The task is to determine the biaxial strain in the (0001) plane that brings the strain normal to the plane of Ga2PN (P3m1) to -0.8 % within 0.2 %. All runs use PBEsol in VASP. Runs are available only at the following settings: -3, -1.5, +1.5 and +3 %.

Starting at -1.5 %, the calculation gives 0.8 %.

The current value is too high. Since a crystal that is stretched in a plane usually gets thinner across it, the next run uses +1.5 %. It gives -0.8 %. This satisfies the tolerance, so no further runs are needed. Total: two runs.